Using LDA in SIESTA, candidates from 10 crystals of space group I-4m2 are calculated in turn to find a minimum direct gap of 0.86 eV, within 0.10 eV.

From earlier calculations, mean nearest-neighbour distance for each candidate is as follows.

| candidate | mean nearest-neighbour distance (Å) |
|---|---|
| Zn5SeS4 | 2.325 |
| Zr2SiGeO8 | 1.758 |
| Al2GaN3 | 1.889 |
| AlGa2N3 | 1.907 |
| Cd5TeSe2S2 | 2.572 |
| Ti2SiGeO8 | 1.728 |
| Hf2SiSnO8 | 1.834 |
| AlIn2N3 | 2.026 |
| SiGe2 | 2.407 |
| LiBeAgS2 | 2.347 |

For crystals of space group I-4m2, earlier calculations found a smaller minimum direct gap mostly where the mean nearest-neighbour distance is larger. The next candidate is picked on that basis. Zr2SiGeO8 is calculated first and gives 4.79 eV. The value lies above the target. A larger mean nearest-neighbour distance is called for, and SiGe2, at 2.407 Å, gives 0.51 eV. A straight line through the last two results puts the target at a mean nearest-neighbour distance of about 2.354 Å. Of those left, LiBeAgS2 comes nearest (2.347 Å) and gives 2.36 eV. Target 0.86 eV not reached. The rule behind the search and the results to date point to a mean nearest-neighbour distance between 2.347 Å and 2.407 Å. No untried candidate lies there. The closest result came from SiGe2, with 0.51 eV.